Take VFeC (P3m1). We change its strain along [0001] under uniaxial stress until the maximum atomic spin moment is 0.72 μB, within 0.01 μB. The calculations are PBEsol, done in FLEUR MaX-R8.1. Nothing between the listed points is computed. The available settings are -0.8, 0, +0.8 and +1.6 %.

The search begins at 0 %, which gives 0.80 μB. That is too high. One run does not tell us which way to go, so we try +1.6 %. It gives 0.90 μB. From a straight line through the last two runs, the target sits at roughly -1.28 %. Running at -0.8 %, the closest option, gives 0.72 μB. This meets the target 0.72 μB within the tolerance. No more runs are needed.

Below is the full list of runs. Each row is one run, in the order it was made.

```
strain (%)	max. spin moment of an atom (μB)
0	0.80
1.6	0.90
-0.8	0.72
```